We sought the biaxial strain in the (001) plane at which the bulk modulus of SnO2 (rutile) reaches 199.42 GPa within 1.00 GPa, using PBEsol calculations in Quantum ESPRESSO. Calculations are available only at the following settings: -1.5, -1, -0.5 and 0 %.

The first setting, 0 %, gives a value of 192.27 GPa. The first run used the extreme setting and returned a value that was too low. This left settings on a single side of it, of which -1 % was tried next. The result was 205.60 GPa. From a linear estimate based on the last two runs, the target should be reached near -0.54 %. The run at -0.5 %, the nearest available setting, gives 198.91 GPa. The result is within the tolerance, so no further runs were required.

For reference, all calculations are collected below in the sequence in which they were carried out.

| strain (%) | bulk modulus (GPa) |
|---|---|
| 0 | 192.27 |
| -1 | 205.60 |
| -0.5 | 198.91 |